Search over 10 films that contain cadmium for an ionisation energy of 5.279 eV within 0.060 eV. Method: PBE in VASP, one candidate per run.

Known band gaps of the candidates, from earlier calculations:

| candidate | crystal structure | film | band gap (eV) |
|---|---|---|---|
| CdS(110) | zinc blende | 14.6 Å | 1.4 |
| Cd2HgTe3(100) | I-4m2 | 7.1 Å | 1.1 |
| Zn2CdSeS2(100) | Imm2 | 6.0 Å | 1.9 |
| CdSb2(100) | Pna2_1 | 17.0 Å | 0.8 |
| ZnCdHgTe3(010) | – | 9 Å, Te at the surface | 1.1 |
| Cd2Si2BiAs3(11-20) | – | 8 Å, Bi at the surface | 0.2 |
| Cd4HgTe5(100) | Imm2 | 7.0 Å | 1.3 |
| BeCdTeSe(11-20) | P3m1 | 12.5 Å | 1.6 |
| BaCd2P2(10-11) | P-3m1 | 6.9 Å | 1.1 |
| CdTe(110) | – | 9 Å, Te at the surface | 1.4 |

The choice is guided by earlier results for films that contain cadmium: a larger band gap mostly means a higher ionisation energy.

1. The first run, for CdSb2(100), gives 4.456 eV.
2. Too low, hence Cd4HgTe5(100), with band gap 1.3 eV, which is larger. It gives 5.219 eV.

This is the crystal sought. The search took two runs.